We search 11 crystals that contain titanium for a formation energy of −1.94 eV/atom, within 0.10 eV/atom, calculating one candidate at a time with PBEsol in VASP.

The following table gives each candidate with its mean nearest-neighbour distance, taken from earlier calculations.

| candidate | mean nearest-neighbour distance (Å) |
|---|---|
| Ti3Al4 (I4/mmm) | 2.758 |
| TiCrO3 (R3c) | 1.963 |
| Ba2CeTiO6 (P4/mmm) | 2.205 |
| Zr3TiN4 (I4/mmm) | 2.226 |
| Ti6InSn (Pm-3) | 2.660 |
| TiTa2Co8Mo (P3m1) | 2.442 |
| TiCu (P4/mmm) | 2.685 |
| HfTiN2 (P2/m) | 2.146 |
| Ca3TiO5 (I4/mcm) | 2.061 |
| Ba3Ti2SnO9 (Amm2) | 2.100 |
| Ti2NiSi6 (I4/mmm) | 2.430 |

For crystals that contain titanium, earlier results indicate that the formation energy is mostly higher where the mean nearest-neighbour distance is larger. The choice of candidates follows this.

The first candidate is TiCu, with a formation energy of −0.05 eV/atom.

Being above the target, this calls for a smaller mean nearest-neighbour distance. Zr3TiN4, at 2.226 Å, gives −1.92 eV/atom.

This result lies within the tolerance, so this crystal is the one looked for.